We ask at which pressure the lattice parameter b of Y2AlIn2N5 (Imm2) reaches 4.731 Å, within 0.004 Å, and answer this with calculations using PBE in VASP. We restrict the runs to 0, 3, 6 and 9 GPa, and no intermediate settings are computed.

A first run at 0 GPa returns 4.794 Å. The current result is too high, and pressure usually shortens the lattice parameters. The next run therefore uses 6 GPa and yields 4.733 Å. This is within the tolerance of the target value, so the search ends.